# Identifying a crystal with a prescribed elastic constant C11 among crystals of three elements

To find a crystal among 11 crystals of three elements whose elastic constant C11 equals 111.90 GPa within 10.00 GPa, we calculated the elastic constant C11 candidate by candidate using PET-OMAD-S in UPET.

For each candidate, the mean nearest-neighbour distance obtained in earlier calculations is given in the table below.

| candidate | structure | mean nearest-neighbour distance (Å) |
|---|---|---|
| TaGaNi2 | Heusler | 2.5570 |
| LiPd2Sn | Heusler | 2.7058 |
| AlGa2N3 | I-4m2 | 1.9214 |
| SrZn2Cu3 | P6/mmm | 2.6072 |
| ScInN2 | P-3m1 | 2.2713 |
| BaICl | P4/nmm | 3.2375 |
| Ta6CN2 | P312 | 2.1488 |
| Ta2Nb4C3 | P-3m1 | 2.1797 |
| TaNbSi2 | R-3m | 2.5499 |
| Hg5SeS4 | I-4m2 | 2.5563 |
| Sc3AlN4 | Pm-3m | 2.1935 |

Since earlier results for crystals of three elements show that a lower elastic constant C11 is mostly found where the mean nearest-neighbour distance is larger, the search was directed accordingly. We began with TaNbSi2, for which the calculation yields 230.89 GPa. The value exceeds the target, and we therefore selected LiPd2Sn, whose mean nearest-neighbour distance of 2.7058 Å is larger. Its calculation gives 116.24 GPa. The crystal thus meets the target of 111.90 GPa within the tolerance and is the one the search was aimed at.